Matching a target density within a set of crystals that contain niobium

We search 15 crystals that contain niobium for a density of 7.6 g/cm³, within 0.3 g/cm³, and calculate the density for one candidate at a time with PBEsol in VASP. We already know the mean atomic mass of all candidates, as the following table shows.

```
candidate       structure  mean atomic mass (u)
LiNbS2              P-6m2                 40.99
Ta2Nb2VN5            C2/m                 66.87
SrNbO3             P4/mbm                 45.70
NbBiSe4             P-4m2                102.96
Nb2VN3               Immm                 46.46
BaSrTiNbO6           Pmmm                 46.17
Ca2TiNbSe6          P-3m1                 69.48
BaNaTiNbO6          F-43m                 39.71
NbCd3          Cu3Au type                107.53
ZrHfNb2W2            Pmma                137.20
Hf2Nb2VN5          I4/mmm                 66.38
Ti2Ta2NbVSi12          C2                 52.14
Nb2O5                Pmmn                 37.97
TaNbSi4                P2                 64.37
Nb6WAs5C2            P3m1                 81.42
```

To choose the next candidate, I rely on earlier results for crystals that contain niobium: those with a higher mean atomic mass mostly have a higher density.

The search opens with BaNaTiNbO6, which gives 5.3 g/cm³. With the result below the target, we turn to a higher mean atomic mass. The candidate Ta2Nb2VN5 has a mean atomic mass of 66.87 u and gives 10.9 g/cm³. The last two results suggest, by a straight line, a mean atomic mass of about 50.87 u for the target. Among the candidates left, Ti2Ta2NbVSi12 (52.14 u) is nearest, and its result is 6.2 g/cm³. Drawing a straight line through the last two points, we find the target at a mean atomic mass of roughly 56.53 u. We choose TaNbSi4, whose mean atomic mass of 64.37 u lies closest, and obtain 7.5 g/cm³. That is close enough to 7.6 g/cm³, and the search ends with this crystal.